Let's find the biaxial strain in the (100) plane at which the volume per atom of TiMoN2 (Cc) hits 10.173 Å³, within 0.020 Å³. We use UPET 0.3.1 with PET-OMat-S for each run. The settings we can run are -1.5, -0.75, 0, +0.75 and +1.5 %, and those are the only ones available to us.

The first run is at 0 %, and it gives 9.996 Å³. The result is too low. It helps to recall that stretching a crystal usually gives it more volume. Following that, we try +1.5 %, which gives 10.168 Å³. This is close enough to 10.173 Å³, and we can stop after two runs.